Among 8 point defects in crystals that contain nitrogen, the one sought has a change in volume per atom of 3.84 %, allowing 0.20 %. Its change in volume per atom is obtained candidate by candidate with PET-MAD-S 1.6 in UPET 0.3.1.

From earlier calculations, the distance to the site's neighbours of every candidate is already known:

```
candidate   crystal structure                      defect  mean distance to neighbours (Å)
Sc4AlN5                  I4/m  Ti-doped, cell of 30 atoms                           2.1385
Sc3In2N5                 C2/m  Sn-doped, cell of 30 atoms                           2.2314
Hf2Ti4C3N3                 Cm   P-doped, cell of 24 atoms                           2.3186
TaNbN2                  P-6m2                       25% V                           2.1673
In3AsPN                  P3m1   C-doped, cell of 24 atoms                           2.1865
TaNb2CN2                 P3m1   B-doped, cell of 24 atoms                           2.2667
HfWN2                     P-6                    16.7% Mo                           2.0178
InN               zinc blende  As-doped, cell of 32 atoms                           2.4901
```

The choice is guided by earlier results for point defects in crystals that contain nitrogen: those with a larger distance to the site's neighbours mostly have a larger change in volume per atom.

A first calculation, for HfWN2 with 16.7% Mo, yields -0.08 %.

Since the result falls short of the target, Sn-doped Sc3In2N5 follows, its distance to the site's neighbours being larger at 2.2314 Å. The result is 0.57 %.

The value is below the target. A candidate with a larger distance to the site's neighbours, As-doped InN at 2.4901 Å, gives 3.89 %.

This crystal matches the target of 3.84 % and is the one that was looked for. The search ends after three runs.